Using SevenNet 0.13.0 at the SevenNet-0 level, I search 9 crystals that contain selenium for a volume per atom of 27.100 Å³, with a tolerance of 0.200 Å³, calculating one candidate at a time. Each candidate's mean atomic mass is known in advance, as listed in the following table.

| candidate | structure | mean atomic mass (u) |
|---|---|---|
| LaNbSe4 | C2/c | 91 |
| Cd4Hg4SeS7 | Pm | 97 |
| CdHgTeSe | R3m | 130 |
| ZrSe2 | Pbcn | 83 |
| HfTiSe4 | Pc | 90 |
| Pb6Se5O | C2/m | 138 |
| Ge4TeSeS2 | Pmmm | 70 |
| SrSeO4 | F-43m | 38 |
| TiGeSe4 | Cmmm | 73 |

In earlier results for crystals that contain selenium, candidates with a higher mean atomic mass mostly showed a larger volume per atom. I choose the next candidate accordingly.

1. A first calculation for HfTiSe4 yields 23.161 Å³.
2. The result falls short of the target. I therefore choose CdHgTeSe, whose mean atomic mass is higher at 130 u, and obtain 33.515 Å³.
3. A straight line through the last two results puts the target at a mean atomic mass of about 105 u. Of the remaining candidates, Cd4Hg4SeS7 (97 u) comes closest and gives 27.147 Å³.

This crystal is the one sought, as its value is close enough to 27.100 Å³ to meet the tolerance.